Searching crystals that contain carbon for a target Debye temperature

This search looks among 8 crystals that contain carbon for one whose Debye temperature equals 855 K, within 10 K. Candidates are calculated one after the other with PET-OMAD-S in UPET 0.3.1.

Each candidate's mean atomic mass is already known. The table below lists these values.

| candidate | mean atomic mass (u) |
|---|---|
| ZrSi7C8 (Pm) | 24 |
| Sc3GaC (Pm-3m) | 43 |
| Hf4CN3 (C2/m) | 96 |
| Si3Ge3SnC (Cm) | 54 |
| Zr4C3O (Cmmm) | 52 |
| Si4SnC5 (Cm) | 29 |
| Si8GeC (Imm2) | 31 |
| Si8GeC7 (Pm) | 24 |

For crystals that contain carbon, earlier results indicate that the Debye temperature is mostly lower where the mean atomic mass is higher. The search uses this to decide which candidate to try.

The first crystal to be calculated is Zr4C3O, and the result is 627 K. To bring the value up, the next candidate should have a lower mean atomic mass. The choice is ZrSi7C8, at 24 u, which gives 847 K. The search is complete after two runs, because this crystal matches the target within the tolerance.